Sought is a crystal among 12 rubidium-doped crystals that contain oxygen whose change in volume per atom is 1.925 % (within 0.200 %). Candidates are calculated one after the other with r2SCAN, using VASP.

The distance to the site's neighbours of each candidate, known from earlier calculations, is listed in the table below.

| candidate | crystal structure | defect | mean distance to neighbours (Å) |
|---|---|---|---|
| KBe2BO3F2 | R32 | Rb-doped, cell of 36 atoms | 2.82 |
| K3NaCr2O8 | P-3m1 | Rb-doped, cell of 28 atoms | 2.69 |
| CsO2 | I4/mmm | Rb-doped, cell of 24 atoms | 3.02 |
| CsHSO4 | P2_1/c | Rb-doped, cell of 28 atoms | 3.24 |
| KBrO3 | R3m | Rb-doped, cell of 35 atoms | 3.08 |
| K2MoO4 | C2/m | Rb-doped, cell of 28 atoms | 2.89 |
| K2ZrO3 | Pnma | Rb-doped, cell of 24 atoms | 2.93 |
| K3TaO8 | I-42m | Rb-doped, cell of 24 atoms | 2.77 |
| BaO | NiAs type | Rb-doped, cell of 36 atoms | 2.92 |
| SrAu2O4 | I4_1/a | Rb-doped, cell of 28 atoms | 2.80 |
| BaTiO3 | P4mm | Rb-doped, cell of 40 atoms | 2.89 |
| K3NbO8 | I-42m | Rb-doped, cell of 48 atoms | 2.81 |

Previous calculations on rubidium-doped crystals that contain oxygen mostly show a smaller change in volume per atom for those with a larger distance to the site's neighbours. The search was guided accordingly.

1. Rb-doped BaTiO3 is calculated first, and its change in volume per atom comes out as 1.023 %.
2. The result is below the target. Rb-doped SrAu2O4, whose distance to the site's neighbours is smaller (2.80 Å), is calculated next, and 2.913 % is obtained.
3. Fitting a straight line to the last two results gives a distance to the site's neighbours of about 2.85 Å. So Rb-doped KBe2BO3F2 is next, at 2.82 Å. Its result is 1.978 %.

This crystal is therefore the one that was sought, and the search ends after three runs.